The question is which biaxial strain in the (100) plane gives MnGaGe (P4/nmm) a maximum atomic spin moment of 2.068 μB, allowing a deviation of 0.010 μB. I answer it with GPAW 26.7.0, at the PBE level. The available settings are limited to -1, -0.5, 0, +0.5 and +1 %. No other settings can be run.

A first calculation at 0 % yields 1.913 μB. Too low. To find the direction I need a second point, and at +0.5 % I obtain 2.007 μB. The linear estimate through the last two points is +0.82 %. Taking the nearest available setting, +1 %, I obtain 2.074 μB. This is within the tolerance, so I stop here.